The task is to find the biaxial strain in the (001) plane at which TiW4 (Fmmm) has a strain normal to the plane of 1.21 %, to within 0.10 %. Calculations with EAM, run in LAMMPS, are used for this. The setting can take only the values -1.6, -0.8, +0.8 and +1.6 %, and each run uses one of these.

The first run, at +1.6 %, gives -1.17 %. Result so far: too low. Physical basis for the next step: a crystal that is stretched in a plane usually gets thinner across it. Next setting: -0.8 %, giving 0.59 %.

A linear estimate gives about -1.65 %. The next run uses the nearest available setting, -1.6 %, and yields 1.17 %. This is within the tolerance, so the search ends.